Which of 14 crystals of space group Cm that contain nitrogen has a formation energy of −0.939 eV/atom, within 0.060 eV/atom? We answer this by calculating the formation energy with PET-MAD-S 1.6 in UPET, one candidate after the other.

We start from the volume per atom of the candidates, taken from earlier calculations and collected in the table below.

| candidate | volume per atom (Å³) |
|---|---|
| AlIn5P2N4 | 17.40 |
| GaIn3N4 | 14.45 |
| Al2GaIn3As3N3 | 18.85 |
| TiWN | 12.04 |
| Ta2W3CN4 | 10.47 |
| Al3InN4 | 11.62 |
| ScAl3B2N6 | 10.21 |
| AlGaSbN | 18.38 |
| Zr3Hf3CN5 | 11.94 |
| Y3Sc3AlN7 | 12.48 |
| Al2InB3N6 | 9.04 |
| Al3GaIn4N8 | 12.97 |
| YAl2Ga4InN8 | 12.33 |
| YAl2N3 | 12.42 |

Earlier results for crystals of space group Cm that contain nitrogen show that those with a larger volume per atom mostly have a higher formation energy. This guides which candidate to try next.

1. For the first candidate, Zr3Hf3CN5, the calculation gives −1.792 eV/atom.
2. The result is below the target. We move to a crystal with a larger volume per atom, AlIn5P2N4 at 17.40 Å³, and obtain −0.245 eV/atom.
3. A linear estimate based on the last two results points to a volume per atom of about 14.95 Å³. The nearest candidate still available is GaIn3N4, with 14.45 Å³. It gives −0.219 eV/atom.
4. Against the rule of thumb, GaIn3N4 takes us further from the target. Clearly other factors matter besides the volume per atom, so the search continues. Since the value is too high, we pick TiWN, whose volume per atom is smaller at 12.04 Å³. The calculation gives −0.932 eV/atom.

Its result is within the tolerance, so the search stops here with this crystal as the answer.